I look among 12 crystals that contain manganese for one with a volume per atom of 12.6 Å³, to within 0.3 Å³. Each candidate is calculated in turn with PBE in VASP.

Known mean atomic mass of each candidate:

\begin{tabular}{lrr}
\hline
candidate & structure & mean atomic mass (u) \\
\hline
Er2Mn13Fe4 & R3m & 66.95 \\
NdMn2Cu3Pb & Pnma & 93.14 \\
MnPd2Bi & Pmma & 119.19 \\
Sc2Mn4Al3C3 & Cmcm & 35.55 \\
MnAl2O4 & spinel & 24.70 \\
Sr2MnCrO6 & P4/mmm & 37.82 \\
MnMoCS & P-6m2 & 48.74 \\
Sc4Mn3Ga16 & P4/mmm & 63.49 \\
Mn4Al3B2 & P4/mmm & 35.81 \\
LiMnO2 & R3m & 23.47 \\
Mn2Co3Ge & P6\_3/mmc & 59.88 \\
MnZn5O6 & P3m1 & 39.82 \\
\hline
\end{tabular}

I go by a trend from earlier results for crystals that contain manganese: the ones with a higher mean atomic mass mostly also have a larger volume per atom. First candidate: NdMn2Cu3Pb. Its volume per atom comes out as 17.6 Å³. The result is too high. Next is MnZn5O6, with a mean atomic mass of 39.82 u, which is lower. It gives 12.6 Å³. It matches 12.6 Å³ within the tolerance, so this is the crystal I wanted.